### Determination of the pressure yielding a specified lattice parameter c for VCo2NiSi2 (Pmn2_1)

For VCo2NiSi2 (Pmn2_1), the pressure that brings the lattice parameter c to 6.868 Å within 0.003 Å was sought through calculations with SevenNet-l3i5 in SevenNet 0.13.0. Only the values 0, 2, 4 and 6 GPa can be sampled in the calculations.

The calculation at 0 GPa, the first of the series, gave 6.888 Å. Because pressure usually shortens the lattice parameters, a value that is too high indicates on which side the next setting should lie. Accordingly, 2 GPa was tried, with a result of 6.867 Å. The value agrees with the target of 6.868 Å within the tolerance, and the search was therefore stopped after two runs. Interpolation between the runs places exactly 6.868 Å at about 1.90 GPa.